Task: among 11 crystals of four elements, find one with a minimum direct gap of 2.3 eV (tolerance 0.1 eV). Method: HSEsol, in VASP 6.6.1, one candidate per run. Structural relaxation was done separately, with PBEsol. Each candidate, with its mean atomic mass, which is already known:

| candidate | mean atomic mass (u) |
|---|---|
| ScNbPb2O6 (P4/mmm) | 64.8 |
| GaInCu2Se4 (I-4) | 78.4 |
| KTi2BiO6 (P4/mmm) | 44.0 |
| Ta2SbAsO8 (P1) | 57.2 |
| Mg2ZrGeO6 (Pmm2) | 30.8 |
| MgCd4Te3Se2 (I-4m2) | 101.5 |
| V2ZnCdS7 (C2) | 45.8 |
| BaCaTi2O6 (Cmcm) | 36.9 |
| Ba2HfTiO6 (Amm2) | 59.7 |
| Li2TiSiO5 (P4/nmm) | 18.9 |
| Y2AlGaO6 (P-6m2) | 37.1 |

Trend for crystals of four elements from earlier results: higher mean atomic mass, mostly smaller minimum direct gap. The candidates are chosen accordingly.

The first candidate is Ta2SbAsO8. Its minimum direct gap: 3.6 eV. Above the target, so the choice moves to a higher mean atomic mass. ScNbPb2O6 (64.8 u) gives 2.3 eV. The result matches the target 2.3 eV, so this is the crystal looked for. The search stops after two runs.